At which pressure does the lattice thermal conductivity at 300 K of Na2O (antifluorite) reach 20.46 W/(m K), within 1.00 W/(m K)? Calculations with PET-OMAD-S in UPET answer this. Calculations can be run only at the settings 0, 5, 10 and 15 GPa, so the answer has to be taken from among these values.

The result of the first run, at 0 GPa, is 6.63 W/(m K). The search began at the edge of the available settings, where the result came out too low. This leaves one direction open, and the run with 5 GPa gives 11.90 W/(m K). Following a straight line through the last two runs, the target lies near 13.1 GPa. The next run uses 15 GPa, the nearest setting, and gives 27.07 W/(m K). A linear estimate from the last two results places the target near 10.6 GPa, so the next run is at 10 GPa, the closest setting. It gives 20.13 W/(m K). This meets the target of 20.46 W/(m K) within the tolerance, and no further runs are needed.